## Finding the pressure at which Ge3SnSe3S (Pm) reaches a target minimum direct gap

We look for the pressure that brings the minimum direct gap of Ge3SnSe3S (Pm) to 0.88 eV (tolerance 0.01 eV), using revTPSS in VASP 6.6.1. These calculations use structures relaxed earlier with rev-vdW-DF2. Runs are possible only at 0, 1, 2 and 4 GPa.

At 0 GPa, the first result is 0.93 eV.

The opening run takes an extreme setting. Its value comes out too high, so only the settings on one side stay in play. Next is 1 GPa, which gives 0.88 eV.

This lies within the tolerance, so the search ends after two runs.